**Selecting a candidate by shear modulus from crystals that contain oxygen**

This memo reports a search among 11 crystals that contain oxygen for one with a shear modulus of 62.04 GPa, to within 4.00 GPa. Candidates are calculated one after another with PBEsol using VASP 6.6.1.

The table below lists the formation energy of each candidate, taken from earlier calculations.

| candidate | formation energy (eV/atom) |
|---|---|
| Mg3CdO4 (Pm-3m) | -2.2627 |
| MgZn2CdO4 (Amm2) | -1.6287 |
| Mg2AlGa3O8 (R-3m) | -2.4548 |
| Ge3SnO8 (Immm) | -1.7475 |
| BaSiO3 (Amm2) | -2.7824 |
| BaCa3Sb2O (I4mm) | -1.6865 |
| MgScGaO4 (Imma) | -2.7802 |
| Rb2KNbO8 (I-42m) | -1.4925 |
| SrPdO2 (P4/mmm) | -1.7069 |
| Sr2TaAlO6 (P4/mmm) | -3.1464 |
| MgHgO2 (P3m1) | -1.4241 |

As earlier results for crystals that contain oxygen show, a higher formation energy usually means a lower shear modulus. Candidates are chosen with this in mind.

A first calculation for Ge3SnO8 returns 110.39 GPa. The value is above target. A higher formation energy should help, so MgHgO2 (formation energy -1.4241 eV/atom) was run next and gives 18.39 GPa. On a linear estimate, the target corresponds to a formation energy of about -1.5775 eV/atom. Running MgZn2CdO4, the closest remaining candidate at -1.6287 eV/atom, gives 27.01 GPa. Too low. Moving to a lower formation energy, the next candidate is SrPdO2 (-1.7069 eV/atom), which gives 61.19 GPa. The crystal meets the requirement, so no further candidates are checked. Total: four runs.